This page follows a search among 10 crystals that contain tin for a volume per atom of 17.883 Å³, within 0.500 Å³. Each candidate gets its own PBEsol calculation in the unnamed plane-wave code. The known mean atomic mass of every candidate appears in the following table.

\begin{tabular}{lrr}
\hline
candidate & structure & mean atomic mass (u) \\
\hline
Sn2PbSe2S & P3m1 & 106 \\
NiAuSnSb & P3m1 & 124 \\
MnSnO3 & R3c & 44 \\
InCu4Sn & F-43m & 81 \\
CuSnO3 & R32 & 46 \\
Sn2SeS3 & R-3m & 69 \\
GaAg6Sn & P-6m2 & 104 \\
GeSn2C & Cm & 81 \\
SrTi2SnO6 & Amm2 & 40 \\
ZrHfSnPb3O9 & Cm & 77 \\
\hline
\end{tabular}

Earlier results for crystals that contain tin suggest a rule of thumb. If the mean atomic mass is higher, the volume per atom is mostly larger as well, and this steers the search.

We start with MnSnO3, which gives 11.685 Å³.

Since the value is too low, we try GaAg6Sn, which has a higher mean atomic mass (104 u). It gives 17.309 Å³.

Fitting a straight line to the last two results gives about 110 u for the mean atomic mass. The closest candidate left is Sn2PbSe2S (106 u), which yields 26.100 Å³.

No untried candidate lies in the range the search now points to. The results and the search rule call for a mean atomic mass between 104 u and 106 u. The closest we get is 17.309 Å³, for GaAg6Sn, so the search ends without a match.